It is asked at which strain along [001] under uniaxial stress the c-axis product of resistivity and mean free path of LaCo2B2 (I4/mmm) reaches 11.322 ×10⁻¹⁶ Ω m², within 0.030 ×10⁻¹⁶ Ω m². The question is answered by calculations with PBEsol in the unnamed plane-wave code. The settings open to calculation are restricted to 0, +1, +2 and +3 %.

At 0 %, the first run yields 10.708 ×10⁻¹⁶ Ω m². The first run was made at the outermost setting available, and the value it gave lies below the target. Only settings on one side therefore remain, and the next run is made at +2 %, which gives 11.175 ×10⁻¹⁶ Ω m².

A linear estimate from the last two runs places the target at about +2.6 %. The run is therefore made at +3 %, the nearest available setting, and yields 11.306 ×10⁻¹⁶ Ω m². The deviation from the target of 11.322 ×10⁻¹⁶ Ω m² is within the tolerance, so the search stops here, after three runs in all.